# A wanted ionisation energy for AlGaIn2Sb4 (P3m1) by adjusting the thickness of a film with (11-20) faces

The question is which thickness of a film with (11-20) faces gives AlGaIn2Sb4 (P3m1) an ionisation energy of 4.86 eV, with a tolerance of 0.02 eV. PBEsol calculations in VASP settle it. The available settings are 4.5, 6.7, 8.9 and 11.2 Å. No other setting can be run.

Starting at 4.5 Å, the result is 5.14 eV. The first run used the setting at one end of the range, and its result was too high. Only settings on one side remain, so the next run used 8.9 Å, which gave 4.87 eV. That result is within the tolerance, and the search stops after two runs.